**Searching crystals of space group Amm2 that contain phosphorus for one with the wanted mean nearest-neighbour distance**

I looked for one of 9 crystals of space group Amm2 that contain phosphorus with a mean nearest-neighbour distance of 2.4584 Å within 0.0200 Å, calculating the candidates one by one with MACE-MPA-0 in MACE 0.3.16.

For guidance, the table below gives the known mean atomic mass of each candidate.

| candidate | mean atomic mass (u) |
|---|---|
| K4BiPO5 | 43.3 |
| Sr4Ga2PN | 66.9 |
| In4SbAs2P | 95.2 |
| AlGa3AsP3 | 50.5 |
| Sr4In2PN | 78.1 |
| Sr4Al2PN | 56.2 |
| AlIn3AsP3 | 67.4 |
| Al2B2PN3 | 18.6 |
| Ga4P3N | 48.2 |

For crystals of space group Amm2 that contain phosphorus, previous results suggest that where the mean atomic mass is higher, the mean nearest-neighbour distance is mostly larger too. I let that guide the search.

First up was Ga4P3N, at 2.1893 Å. That is too low, so the next candidate had a higher mean atomic mass: Sr4Ga2PN, at 66.9 u. It gave 2.7948 Å. Going by a straight line through the last two results, the target should lie at a mean atomic mass near 56.5 u. I chose Sr4Al2PN (56.2 u), the closest of those not yet tried, and got 2.7584 Å. Since the result is above the target, I picked AlGa3AsP3, whose mean atomic mass is lower, at 50.5 u. It came out at 2.3920 Å. No luck, I'm sorry to say. The search is done, and whilst the results and the guiding rule suggest a mean atomic mass somewhere from 50.5 u to 56.2 u, there isn't an untried candidate within those bounds. Of everything tested, AlGa3AsP3 came nearest, at 2.3920 Å.